The search covers 9 crystals that contain aluminium, with the goal of an elastic constant C13 of 48.9 GPa to within 2.0 GPa. Candidates are calculated one by one with PET-OMAD-S as implemented in UPET 0.3.1. Values of the formation energy for the candidates are known from earlier calculations and are collected below.

```
candidate    structure  formation energy (eV/atom)
Ti2AlW        P4_2/mmc                       −0.17
AlIn4Sb2As3        R3m                       −0.15
AlGa2SbP2        I-4m2                       −0.31
Al2Ga3Sb3P2        R3m                       −0.23
ScAl2Ga3N6       P-4m2                       −1.05
Al5InP3N3         P3m1                       −0.53
AlAgHg2Se4       I-42m                       −0.38
Al4Bi2SbAs       P-42m                       −0.05
Al4AsP3          I-42m                       −0.53
```

The choice is guided by earlier results for crystals that contain aluminium, in which a higher formation energy was mostly accompanied by a lower elastic constant C13. The first candidate is ScAl2Ga3N6, whose elastic constant C13 comes out as 140.4 GPa. The value exceeds the target. The next choice is Al2Ga3Sb3P2, which has a higher formation energy of −0.23 eV/atom, and the calculation gives 33.3 GPa. A linear estimate from the last two results suggests a formation energy of roughly −0.35 eV/atom. The closest remaining candidate is AlAgHg2Se4 (−0.38 eV/atom), which yields 47.6 GPa. That result is within the tolerance, so this is the crystal that was sought.